The target is a band gap of 0.803 eV for WMoSe4 (P-3m1), with a tolerance of 0.008 eV. The biaxial strain in the (0001) plane is varied between runs, each calculated with rev-vdW-DF2 in VASP. At settings other than -1.5, 0, +1.5 and +3 %, no runs could be done.

The search begins at 0 %, where the result is 0.828 eV. As the value is too high and its dependence on the setting is not yet known, a second calculation is performed at -1.5 %. It yields 0.884 eV. Since the result departed from the target, the direction is reversed and the next run is at +1.5 %. It yields 0.789 eV. The search ends without a setting that satisfies the tolerance. The results for 0 % and +1.5 %, which are neighbours in the available range, enclose the target of 0.803 eV. The closer one belongs to +1.5 % and equals 0.789 eV. The linear estimate for the target is +1.0 %.

Each of the runs discussed above appears in the table below, in order of execution.

```
strain (%)  band gap (eV)
0                   0.828
-1.5                0.884
1.5                 0.789
```